Which of these 11 point defects in crystals that contain nitrogen has a substitution energy of 3.434 eV, within 0.300 eV? The substitution energy is calculated for one candidate at a time with PBE in VASP. For reference, the table below gives the change in volume per atom of the candidates, taken from earlier calculations.

| candidate | crystal structure | defect | change in volume (%) |
|---|---|---|---|
| GaAlN2 | R3m | Zn-doped, cell of 28 atoms | 0.339 |
| TaNbN2 | P-6m2 | W-doped, cell of 32 atoms | -0.426 |
| ScGaN2 | R-3m | Al-doped, +1% biaxial strain in the (0001) plane, cell of 28 atoms | -0.273 |
| Al3InN4 | Pm-3m | Ti-doped, cell of 32 atoms | -2.127 |
| Sc3GaN4 | Pm | Sb-doped, cell of 32 atoms | 9.912 |
| ZrHf2CN | R3m | O-doped, cell of 35 atoms | -0.145 |
| Nb2WCN2 | P3m1 | Se-doped, cell of 24 atoms | 4.886 |
| Sc2AlInN4 | C2/m | Pb-doped, cell of 32 atoms | 2.949 |
| NbCrN | P4/nmm | Mo-doped, cell of 24 atoms | 1.494 |
| Ti3CN2 | P-3m1 | Zr-doped, cell of 24 atoms | 2.476 |
| Sc3InN4 | P4/mmm | O-doped, cell of 32 atoms | -0.280 |

The choice is guided by earlier results for point defects in crystals that contain nitrogen. There, crystals with a larger change in volume per atom mostly had a higher substitution energy.

For O-doped Sc3InN4, the first candidate, the calculation gives -2.807 eV. That is too low, so next is a crystal with a larger change in volume per atom. This is Se-doped Nb2WCN2, at 4.886 %, and it gives 3.579 eV. Found it after two runs. The search ends.